We searched 13 gallium-doped crystals for one with a maximum gap near the Fermi level of 5.103 eV, within 0.200 eV, calculating the maximum gap near the Fermi level of each candidate in turn with r2SCAN in the unnamed code.

Before the search began, we collected the change in volume per atom of each candidate from earlier calculations, as shown in the table.

| candidate | crystal structure | defect | change in volume (%) |
|---|---|---|---|
| ZrSiO4 | I4_1/amd | Ga-doped, cell of 36 atoms | 1.97 |
| Mg3Zn5O8 | Cm | Ga-doped, cell of 32 atoms | 0.87 |
| Rb2SnCl6 | Fm-3m | Ga-doped, cell of 36 atoms | −1.52 |
| In2CdTe4 | I-4 | Ga-doped, cell of 35 atoms | −0.56 |
| Sr2SnO4 | Cmce | Ga-doped, cell of 28 atoms | −2.00 |
| ZnMoO4 | P2/c | Ga-doped, cell of 24 atoms | −1.34 |
| Si3GeO8 | Immm | Ga-doped, cell of 48 atoms | 0.56 |
| AlBiO3 | R3c | Ga-doped, cell of 40 atoms | 1.11 |
| AgBC4N4 | P-43m | Ga-doped, cell of 40 atoms | 5.36 |
| ScIn3S6 | R3 | Ga-doped, cell of 40 atoms | −1.10 |
| Sr2TaAlO6 | Fm-3m | Ga-doped, cell of 40 atoms | 1.06 |
| AlIn6As7 | Cm | Ga-doped, cell of 28 atoms | −1.57 |
| AlAgO2 | Pna2_1 | Ga-doped, cell of 32 atoms | 0.82 |

Among gallium-doped crystals, earlier results indicated that the maximum gap near the Fermi level was mostly larger where the change in volume per atom was larger. The search was guided by this.

The first candidate was Ga-doped Rb2SnCl6, whose maximum gap near the Fermi level came out at 2.958 eV. Since the value was too low, the next candidate had a larger change in volume per atom. This was Ga-doped AlBiO3, with a change in volume per atom of 1.11 %, and it gave 3.442 eV. The result was below the target, and we moved to a larger change in volume per atom with Ga-doped ZrSiO4 (1.97 %), which gave 5.032 eV. That result matched 5.103 eV within the tolerance, so the search stopped after three runs.